# The lattice parameter c of HfS (WC type) as a function of share of Hf replaced by Zr

Calculations with PBE, done in VASP, are used to find the share of Hf replaced by Zr at which the lattice parameter c of HfS (WC type) comes to 3.464 Å, within a tolerance of 0.001 Å. For reference, the available settings are 0, 33.3, 66.7 and 100 %, and no others.

Starting at 0 %, the calculation gives 3.447 Å. Since the first run already used the outermost setting and fell short, only one side of the range is left to try. With 33.3 %, the value comes out at 3.453 Å. A straight line through the last two runs reaches the target at about 94 %. The nearest available setting is 100 %, which gives 3.465 Å. With this, the target of 3.464 Å is reached within the tolerance, and no further runs are needed.